Searching crystals of space group Pm for a chosen band gap

Which of 9 crystals of space group Pm has a band gap of 2.36 eV, within 0.10 eV? We calculate the band gap for one candidate at a time with r2SCAN in the unnamed plane-wave code.

Earlier calculations give the mean nearest-neighbour distance of each candidate:

| candidate | mean nearest-neighbour distance (Å) |
|---|---|
| Mg2ZnCdO4 | 1.988 |
| Al3Ga2InP6 | 2.375 |
| TiSi4GeN8 | 1.749 |
| Cu4Bi3SbS8 | 2.357 |
| Al3In3SbAs2P3 | 2.484 |
| Nb3Al5Co4 | 2.596 |
| HfSiSn2O8 | 1.939 |
| ZrWO5 | 1.889 |
| NiPt5Si5Ge | 2.417 |

Earlier results for crystals of space group Pm link the two properties: a larger mean nearest-neighbour distance usually means a smaller band gap. We use this to choose.

Starting with Al3In3SbAs2P3, we obtain 0.40 eV.

Since the value is too low, the next candidate has a smaller mean nearest-neighbour distance. That is ZrWO5, with 1.889 Å. Its result is 1.31 eV.

That is too low. So we take a crystal with a smaller mean nearest-neighbour distance: TiSi4GeN8, at 1.749 Å. It gives 2.40 eV.

That matches the target of 2.36 eV. The search ends here.